Among 14 crystals that contain cobalt, a crystal with a formation energy of −1.22 eV/atom, within 0.05 eV/atom, was sought. The formation energy was calculated for one candidate at a time with PBEsol in VASP. Values of the mean nearest-neighbour distance from earlier calculations are collected below for all candidates.

```
candidate,structure,mean nearest-neighbour distance (Å)
CoCuPt,P6_3/mmc,2.446
CoPtSi2,Pmn2_1,2.320
FeCo2Au4,R-3m,2.671
YInCo2,Pmma,2.528
NdCo2Ge2,I4/mmm,2.468
AlCo2Mo,Heusler,2.518
Mn4Al8Co2CuAu,Fmmm,2.517
Ba3Ta2CoO9,P-3m1,2.156
FeCoP,Pnma,2.158
V7Co,I4/mmm,2.514
CoAgBr2,R3m,2.439
Co2PF,R-3m,2.216
Co2Ni5Pt,P4/mmm,2.461
InCoSn2,P-6m2,2.640
```

Among crystals that contain cobalt, a larger mean nearest-neighbour distance has mostly gone with a higher formation energy in earlier results, and the selection was made accordingly. First, FeCo2Au4 was calculated. The result is 0.26 eV/atom. Too high. Moving to a smaller mean nearest-neighbour distance, the next candidate is Co2PF (2.216 Å), which yields −0.62 eV/atom. Since the value exceeds the target, Ba3Ta2CoO9 was taken next because of its smaller mean nearest-neighbour distance of 2.156 Å. The result is −2.84 eV/atom. Connecting the last two results by a straight line gives a mean nearest-neighbour distance of about 2.200 Å for the target. The next candidate, FeCoP (2.158 Å), gives −0.66 eV/atom. The search was stopped after four runs. According to the results so far and the rule used to select candidates, the sought crystal should have a mean nearest-neighbour distance in the range 2.156 Å to 2.158 Å. No untried candidate lies in this range, and the closest value obtained was −0.66 eV/atom, for FeCoP.